### Finding the strain along [11-20] under uniaxial stress that gives Gd2O3 (P-3m1) the mean nearest-neighbour distance we want

We now use VASP and PBEsol to find out at what strain along [11-20] under uniaxial stress the mean nearest-neighbour distance of Gd2O3 (P-3m1) comes to 2.2864 Å, allowing a tolerance of 0.0009 Å. You cannot pick any setting you like, though. A run can be carried out at -3, -2, -1 and 0 % only.

We begin at 0 %, which gives 2.2990 Å. So far the value is too high. Since stretching a crystal usually moves its atoms apart, the next setting to try is −1 %, which gives 2.2927 Å.

A linear estimate from the last two runs points to about −2.0 %. The nearest setting we can use is −2 %, and it gives 2.2869 Å. That meets the target: at −2 % the value is 2.2869 Å.

For reference, here are all of the runs from this example, in the order we made them.

| strain (%) | mean nearest-neighbour distance (Å) |
|---|---|
| 0 | 2.2990 |
| −1 | 2.2927 |
| −2 | 2.2869 |